For WO3 (P6/mmm), we search for the biaxial strain in the (11-20) plane that brings the mean nearest-neighbour distance to 1.893 Å, within 0.002 Å. Each run uses LDA in SIESTA. The available runs use -1, 0, +1 and +2 %, and nothing lies in between.

A first run at 0 % returns 1.890 Å.

So far the value is too low. We know that stretching a crystal usually moves its atoms apart. This points to +1 % as the next setting, and it yields 1.898 Å.

Since 1.893 Å falls between the results of the adjacent settings 0 % and +1 %, and both lie outside the tolerance, no setting succeeds. The nearest is 0 % with 1.890 Å. A linear estimate puts the target at roughly +0.4 %.